For RuSb2 (Pnnm), we search for the biaxial strain in the (001) plane that gives an in-plane stress of -8.804 GPa, with a tolerance of 0.800 GPa. The calculations use PET-MAD-S 1.6+D3(BJ) in UPET 0.3.1. Runs can only be done at the following settings: -2.4, -1.2, +1.2 and +2.4 %.

At +1.2 %, our first calculation gives 3.901 GPa. A value that is too high has to be corrected, and because more stretching needs more tensile stress, the correction means going to -1.2 %. That run gives -4.341 GPa. The linear estimate from the last two runs is about -2.5 %. At -2.4 %, the nearest available setting, we get -9.098 GPa. That falls within the tolerance, so the search is finished.